### Which of the crystals of space group P4/mmm has the transverse speed of sound we need

Among 8 crystals of space group P4/mmm, the aim was to find one whose transverse speed of sound is 3.28 km/s, give or take 0.09 km/s. Each candidate was calculated in turn with PBE, using Quantum ESPRESSO.

The mean atomic mass of every candidate is already known and is listed below.

| candidate | mean atomic mass (u) |
|---|---|
| Ba2ZrPbO6 | 67 |
| CuSnPF | 58 |
| YSc2AlN4 | 33 |
| YSc2GaN4 | 38 |
| IrRu | 147 |
| Al2RhIr | 87 |
| YSc2InN4 | 44 |
| SnPbTe2 | 145 |

Past results for crystals of space group P4/mmm show the mean atomic mass and transverse speed of sound moving in opposite directions for the most part, with a higher mean atomic mass generally meaning a lower transverse speed of sound. That shaped the order of the search. For YSc2AlN4, the first candidate, the transverse speed of sound came out as 5.41 km/s. Too high, so I moved to a crystal with a higher mean atomic mass, namely SnPbTe2 (145 u), which gave 1.90 km/s. The value falls short, which calls for a lower mean atomic mass. Al2RhIr, with 87 u, gave 3.00 km/s. Going by a straight line through the last two results, the target should lie at a mean atomic mass near 72 u. I chose Ba2ZrPbO6 (67 u), the closest of those not yet tried, and got 3.26 km/s. This crystal fits the target, so no further candidates needed checking.